Calculations with rev-vdW-DF2 in VASP were used to determine the biaxial strain in the (0001) plane at which VGe2SbTe5 (P3m1) attains a density of 6.51 g/cm³, within 0.01 g/cm³. Within this study, runs can be made at -2.25, -1.5, -0.75 and 0 % and at no other setting.

We started at 0 %, which gives 6.35 g/cm³. At this stage the result was too low. It is known that stretching a crystal usually lowers its density, so −1.5 % was chosen next, giving 6.46 g/cm³. From a straight line through the two most recent points, the target lies at roughly −2.18 %. At −2.25 %, the closest setting available, we obtain 6.51 g/cm³. The target is thus reached at −2.25 %, with 6.51 g/cm³, after three runs.